**Biaxial strain in the (0001) plane required for a target strain normal to the plane in LaYO3 (P-3m1)**

LaYO3 (P-3m1): the biaxial strain in the (0001) plane is sought at which the strain normal to the plane equals 1.8 % within 0.4 %. Runs use PBEsol in VASP. Runs are available only at -3, -1.5, +1.5 and +3 %.

Starting at -3 %, the calculation gives 3.6 %. The last result was too high. Given that a crystal that is stretched in a plane usually gets thinner across it, -1.5 % is chosen next. It yields 1.8 %. The target was 1.8 %. This result is within tolerance, and the search stops here.